**Screening films with (001) faces by electron affinity**

Among 14 films with (001) faces, we look for one with an electron affinity of 5.701 eV, to within 0.100 eV. Candidates are calculated one after another with PBE in VASP 6.6.1.

For each candidate, the band gap is already available from previous calculations:

```
candidate    crystal structure              film  band gap (eV)
LaScO3(001)               Pnma             5.7 Å          3.283
CsClO4(001)              F-43m             4.0 Å          5.240
In2WO6(001)           P4_2/mnm             4.8 Å          0.892
Ge(001)                diamond  18.7 Å, H-capped          0.355
SiGeO4(001)               P2/c             9.3 Å          3.201
CaWO4(001)              I4_1/a             5.8 Å          4.264
KNaTe(001)                Pnma             9.4 Å          1.785
ScInO3(001)               C2/m             6.6 Å          2.479
TiS2(001)                Fd-3m             9.8 Å          0.196
SiO2(001)               rutile            12.1 Å          2.418
MgS(001)             rock salt            13.1 Å          2.711
SnS2(001)                Fd-3m            10.5 Å          0.898
SrCuO2(001)               Cmcm             8.0 Å          0.553
MgSiO3(001)               C2/c             7.4 Å          2.590
```

Among films with (001) faces, a larger band gap has mostly gone with a smaller electron affinity in earlier results. The search uses this as a guide. First candidate: LaScO3(001), with 2.026 eV. Too low. Next is a crystal with a smaller band gap, namely TiS2(001) (0.196 eV), which gives 5.740 eV. The result is within the tolerance, so this is the crystal that was looked for.